For Au3Pd3Sn2 (Pmm2), the biaxial strain in the (001) plane is varied until the mean nearest-neighbour distance equals 2.8351 Å within 0.0004 Å. All runs use r2SCAN in VASP 6.6.1. Calculations are possible at -2.4, -1.6, -0.8 and 0 % and at no other setting.

The first run is made at 0 %. Result: 2.8363 Å. So far the result is too high. It is known that stretching a crystal usually moves its atoms apart. The next setting was therefore −1.6 %, which gave 2.8263 Å. Since the target falls between the results at −1.6 % and 0 %, a setting between them, −0.8 %, is tried. It gives 2.8352 Å. This is within the tolerance of the target, and the search ends. Exactly 2.8351 Å would be expected at about −0.809 %, interpolating between runs.